### Finding the pressure at which Cd2AsCl (R-3m) reaches a target density

The aim here is to find the pressure at which the density of Cd2AsCl (R-3m) equals 5.94 g/cm³ to within 0.03 g/cm³. The calculations use PBE as implemented in GPAW. Calculations are available only at 0, 2, 4 and 6 GPa.

At 4 GPa, the starting point, the value is 6.16 g/cm³. So far the value is too high. It is known that pressure raises the density. The next run accordingly used 0 GPa and obtained 5.69 g/cm³. A linear estimate from the last two runs places the target near 2.1 GPa. The closest setting that can be used is 2 GPa, and it yields 5.94 g/cm³. This satisfies the tolerance around the target 5.94 g/cm³, and the search concludes after three runs.